Which of 11 films with (10-11) faces has a surface energy of 0.791 J/m², within 0.070 J/m²? The surface energy is calculated with SevenNet-0 in SevenNet 0.13.0, one candidate at a time. Each candidate's mean nearest-neighbour distance is already known from past calculations. The table gathers them in one place.

```
candidate        crystal structure    film  mean nearest-neighbour distance (Å)
Sc2O3(10-11)                 P-3m1  10.3 Å                               2.0015
La2O3(10-11)                 P-3m1   8.9 Å                               2.3053
Ta2VN3(10-11)                P-62m   9.6 Å                               1.9551
VB2(10-11)                  P6/mmm  15.6 Å                               1.8971
Al4Cd(10-11)                  R-3m   7.5 Å                               2.7806
Al2O3(10-11)                  R-3c   7.9 Å                               1.7841
ZrB2(10-11)                 P6/mmm  12.9 Å                               2.0268
BaCd2P2(10-11)               P-3m1   6.9 Å                               2.7367
CaMg2Sb2(10-11)              P-3m1   7.1 Å                               2.8626
Ta6Nb(10-11)                   R-3   8.2 Å                               2.7532
LaCu2(10-11)                P6/mmm  10.5 Å                               2.6363
```

In earlier results for films with (10-11) faces, those with a larger mean nearest-neighbour distance mostly had a lower surface energy. This rule shapes which candidate comes next.

The first candidate is Ta2VN3(10-11). Its surface energy comes out at 1.187 J/m². That is too high, so the next candidate should have a larger mean nearest-neighbour distance. The choice is La2O3(10-11), whose mean nearest-neighbour distance is 2.3053 Å. It gives 0.818 J/m². This crystal is the one the search was looking for.